The mean nearest-neighbour distance across crystals that contain scandium: finding a match

Which of 17 crystals that contain scandium has a mean nearest-neighbour distance of 2.29 Å, give or take 0.03 Å? To answer this, we calculate the mean nearest-neighbour distance of one candidate after another, using PET-MAD-S 1.6 in UPET. The following table shows the known mean atomic mass of all candidates.

<table>
<tr><th>candidate</th><th>structure</th><th>mean atomic mass (u)</th></tr>
<tr><td>Sc3Al3Ga2P8</td><td>Cmm2</td><td>37.7</td></tr>
<tr><td>ScInGe</td><td>half-Heusler</td><td>77.5</td></tr>
<tr><td>YSc4InN6</td><td>Cmmm</td><td>39.0</td></tr>
<tr><td>ScZn2Te3H</td><td>P-6m2</td><td>79.9</td></tr>
<tr><td>CaScSiH</td><td>P-6m2</td><td>28.5</td></tr>
<tr><td>YScF6</td><td>P-3m1</td><td>31.0</td></tr>
<tr><td>Sc3InN4</td><td>I4/mmm</td><td>38.2</td></tr>
<tr><td>LiScSeS</td><td>P-6m2</td><td>40.7</td></tr>
<tr><td>YSc2In3N6</td><td>C2/m</td><td>50.6</td></tr>
<tr><td>ScTlGe</td><td>half-Heusler</td><td>107.3</td></tr>
<tr><td>ScNbMo2</td><td>P2/m</td><td>82.4</td></tr>
<tr><td>Sc2AlInN4</td><td>Cmmm</td><td>36.0</td></tr>
<tr><td>Sc4Cu4Se7S</td><td>Imm2</td><td>63.7</td></tr>
<tr><td>ScInGeTe4</td><td>Cmme</td><td>106.1</td></tr>
<tr><td>ScTaGa2As2</td><td>F222</td><td>85.9</td></tr>
<tr><td>ScInAg2</td><td>Heusler</td><td>93.9</td></tr>
<tr><td>YSc2AlN4</td><td>I-4m2</td><td>32.7</td></tr>
</table>

We can guide the search with a trend seen in earlier results for crystals that contain scandium: where the mean atomic mass is higher, the mean nearest-neighbour distance is mostly larger as well.

We start with Sc4Cu4Se7S, whose mean nearest-neighbour distance comes out as 2.43 Å. Because the value is above the target, we look for a lower mean atomic mass and take YSc2In3N6 (50.6 u). Its result is 2.27 Å. This matches the target of 2.29 Å, so the search stops after two runs.